I searched for the pressure that gives GaAs (zinc blende) a lattice thermal conductivity at 300 K of 35.46 W/(m K), accepting a deviation of 0.10 W/(m K). All runs used PET-OMat-S+D3(BJ) with UPET. Please keep in mind that only 0, 0.5, 1, 1.5 and 2 GPa can be computed. Intermediate settings are not accessible.

At 0.5 GPa, the calculation gives 35.13 W/(m K). The value is below the target. Since one point does not indicate the direction, I tried 1.5 GPa next, which gave 36.17 W/(m K).

Linearly, the target would be reached at about 0.82 GPa. The nearest setting available is 1 GPa, and it yields 35.65 W/(m K). The search ends without a suitable setting. The target of 35.46 W/(m K) lies between the results for 0.5 GPa and 1 GPa, which are neighbouring settings, but neither result falls within the tolerance. The closer of the two is 1 GPa, with 35.65 W/(m K). A linear interpolation between the two results reaches the target at roughly 0.82 GPa.